Find one of 14 crystals that contain sulfur whose density is 5.40 g/cm³, within 0.20 g/cm³. You compute the candidates one after another using MACE-MPA-0 in MACE 0.3.16. The mean atomic mass is known for all candidates and appears in the following table.

| candidate | structure | mean atomic mass (u) |
|---|---|---|
| Ga2Cu2Te3S | C2 | 85.2 |
| NaCrS2 | P-3m1 | 34.8 |
| Ti2CS | P6_3/mmc | 35.0 |
| Tl9Sb2AsS9 | P3m1 | 116.5 |
| Zr2Sn2SeS7 | Cm | 60.3 |
| Pb4Se3S | R-3m | 137.2 |
| Cu2SeSO8 | Amm2 | 30.5 |
| In2CS | P3m1 | 68.4 |
| MgZn4S5 | I-4 | 44.6 |
| Zn5SeS4 | R3m | 53.4 |
| Zn6TeS5 | P3m1 | 56.7 |
| HgPt2S3 | P-3m1 | 114.5 |
| Li4SO3 | P3m1 | 13.5 |
| MnS2 | Pa-3 | 39.7 |

Past results for crystals that contain sulfur guide the search. In these crystals a higher mean atomic mass mostly means a higher density.

First you compute NaCrS2 and get 3.15 g/cm³. The value is too low. Next is Ga2Cu2Te3S, whose mean atomic mass of 85.2 u is higher, and the result is 5.47 g/cm³. That matches the target of 5.40 g/cm³, and the search ends after two runs.